Of 9 crystals of three elements, the one whose effective hole mass equals 0.56 mₑ to within 0.04 mₑ is to be identified. Calculations are done singly, with PBE using GPAW 26.7.0.

The candidates and their band gap, as obtained in earlier calculations, are as follows.

```
candidate     structure  band gap (eV)
Ca3NF3            Pm-3m           2.16
CaLu2S4          spinel           2.61
Mg6Te5S              Cm           2.01
ZnBeS2             P3m1           3.10
ScCrO3              R32           1.29
TiPtSi     half-Heusler           0.87
ZnHgS2             P3m1           0.43
CdPb2As2         Cmc2_1           0.41
K2BrCl             P4mm           4.03
```

For crystals of three elements, previous results indicate that the effective hole mass is mostly larger when the band gap is larger. This is used to order the candidates.

The first calculation, for K2BrCl, yielded 1.28 mₑ. The value lies above the target. The next calculation was for ZnBeS2, which has a smaller band gap (3.10 eV), and the result was 0.56 mₑ. The result matches the target of 0.56 mₑ, so this is the crystal that was looked for. The search took two runs.